The aim was to find, among 11 crystals that contain aluminium, one whose minimum direct gap is 0.96 eV to within 0.20 eV, calculating candidates one after another with HSE06@PBE in GPAW. Each structure was first relaxed with PBEsol, and these calculations started from the result. Below, each candidate is shown with its known mean atomic mass.

```
candidate,structure,mean atomic mass (u)
Al2GaBAs4,Cm,54
AlInAs2,P3m1,73
MgHfAl2O6,P4/mmm,35
AlBN2,Pmc2_1,16
Al4Sb3As,P3m1,69
Al5As3P2,Imm2,42
AlGa4As2P3,Cm,55
AlGa2P3,Imm2,43
Al2GaN3,P6_3mc,28
Al3Sb2P,I-4m2,59
YAlO3,Imma,33
```

In earlier results for crystals that contain aluminium, the minimum direct gap was mostly smaller where the mean atomic mass was higher. The search uses this as a guide. A first calculation for Al2GaN3 yields a minimum direct gap of 4.56 eV. The result exceeds the target, so the next choice was Al3Sb2P, with its higher mean atomic mass of 59 u. It gives 1.47 eV. A straight line through the last two results puts the target at a mean atomic mass of about 64 u. Of the remaining candidates, Al4Sb3As (69 u) comes nearest, and it gives 0.88 eV. At 0.88 eV, Al4Sb3As meets the target, which completes the search.